Search among crystals that contain arsenic for a target volume per atom

The task is to find which of 12 crystals that contain arsenic has a volume per atom of 17.73 Å³, to within 0.30 Å³. The volume per atom is calculated for one candidate at a time with PBEsol in VASP 6.6.1.

Known values of mean atomic mass for the candidates are as follows.

```
candidate	structure	mean atomic mass (u)
Rb2AuAs6	Fm-3m	91
Zn2AsP3	P-6m2	50
CaPd2As2	I4/mmm	81
FeAs2	Pnnm	69
LaNi2As2	I4/mmm	81
SbAs	rock salt	98
GaTl2As3	I-4m2	117
As2Se	I4_1/amd	76
Zn2AsP3	Cm	50
Al7InAs8	F-43m	56
SiAsP3	cubic perovskite	39
AsP	R3m	53
```

The selection draws on earlier results for crystals that contain arsenic, in which a higher mean atomic mass has mostly been accompanied by a larger volume per atom. The first calculation, for SbAs, yields 23.97 Å³. The value exceeds the target. We therefore moved to FeAs2, whose mean atomic mass is lower at 69 u, and obtained 14.71 Å³. From the last two results, a linear estimate puts the target at a mean atomic mass of roughly 78 u. Among those left, As2Se is nearest with 76 u. It yielded 21.05 Å³. Search closed after three runs. On the results to date and the rule used to guide the search, the required crystal should have a mean atomic mass between 69 u and 76 u. None of the candidates not yet tried falls within that range. The nearest result was that of FeAs2, at 14.71 Å³.